### Search over biaxial strain in the (010) plane for the density of Ga4AgAu (Pmn2_1)

This search looks for the biaxial strain in the (010) plane that gives Ga4AgAu (Pmn2_1) a density of 9.069 g/cm³, with a tolerance of 0.009 g/cm³. All runs use PBEsol in SIESTA. The available settings are limited to -0.8, 0, +0.8 and +1.6 %.

The first run, at −0.8 %, gives 9.122 g/cm³.
It is known that stretching a crystal usually lowers its density. The value so far being too high, +0.8 % was chosen next and gave 9.003 g/cm³.
A linear estimate points to roughly −0.09 %, so the next run is at the nearest setting, 0 %. It gives 9.064 g/cm³.
This lies within the tolerance of the target, so the search ends.